Finding a crystal with a given Young's modulus among crystals of the Cu3Au type

Here the question is which of 12 crystals of the Cu3Au type reaches a Young's modulus of 266 GPa, give or take 10 GPa. The Young's modulus is computed for one candidate at a time, with r2SCAN in VASP. The following table collects the volume per atom of the candidates, as obtained in earlier calculations.

| candidate | volume per atom (Å³) |
|---|---|
| TaHg3 | 19.95 |
| MnPt3 | 14.96 |
| Ni3Sb | 12.60 |
| ScIr3 | 15.14 |
| Cu3Pt | 12.54 |
| AuPt3 | 15.83 |
| CaIn3 | 25.79 |
| La3Pb | 32.83 |
| TiPd3 | 14.79 |
| Mn3Fe | 10.31 |
| Cu3Ag | 12.97 |
| AlPt3 | 14.72 |

For crystals of the Cu3Au type, earlier results suggest that the Young's modulus is mostly lower where the volume per atom is larger. We use this as a guide.

1. TaHg3 is the first candidate. Its result is 115 GPa.
2. The value is too low. Mn3Fe, whose volume per atom is smaller at 10.31 Å³, comes next and gives 390 GPa.
3. A linear estimate from the last two results places the target near a volume per atom of 14.66 Å³. The nearest remaining candidate is AlPt3 (14.72 Å³), which yields 271 GPa.

The result is within the tolerance, so this is the crystal we were looking for.